**Screening crystals of space group I-42m for a chosen band gap**

I go through 14 crystals of space group I-42m one by one, calculating the band gap with vdW-DF3-opt2 in Quantum ESPRESSO, until one is within 0.07 eV of 2.01 eV. For each candidate the formation energy is already known from earlier calculations, as follows.

```
candidate   formation energy (eV/atom)
AlAgHg2Se4                     −0.3935
BeAg2GeS4                      −0.4833
GaCd2AgSe4                     −0.5101
CdAu2SnS4                      −0.2647
BeAg2SnS4                      −0.5022
Mg2GaAgS4                      −1.0824
CdCu2SnS4                      −0.5023
HfBeAg2S4                      −0.8507
Li2CdSnS4                      −0.9691
GaCd2AgS4                      −0.6500
Zn2GaAgS4                      −0.7339
In2CdSiAs4                     −0.1343
Zn2AlAgSe4                     −0.6653
BeAg2PbS4                      −0.3966
```

My choice follows earlier results for crystals of space group I-42m, in which a higher formation energy mostly came with a smaller band gap.

1. For CdAu2SnS4, the first candidate, the band gap is 0.00 eV.
2. Below target, so I go to Li2CdSnS4, with a lower formation energy of −0.9691 eV/atom, and get 1.74 eV.
3. Linear estimate: a formation energy of about −1.0784 eV/atom. Among the remaining crystals Mg2GaAgS4 comes closest at −1.0824 eV/atom. It gives 1.99 eV.

This is the crystal sought. Search finished after three runs.